To determine at which biaxial strain in the (0001) plane the volume per atom of Au5Pd3Sn8 (P-3m1) comes to 21.46 Å³ (within 0.04 Å³), we performed a series of PET-MAD-S 1.6 calculations with UPET. Runs can be carried out only at -1.5, -0.75, 0, +0.75 and +1.5 %, with no intermediate settings.

The first run, at 0 %, gives 21.77 Å³. With the current value too high, the choice of the next setting follows from the fact that stretching a crystal usually gives it more volume. Accordingly, -1.5 % is calculated next and yields 21.45 Å³.

With this result inside the tolerance, the search stops, having taken two runs in total. An exact value of 21.46 Å³ would correspond, by interpolation, to about -1.453 %.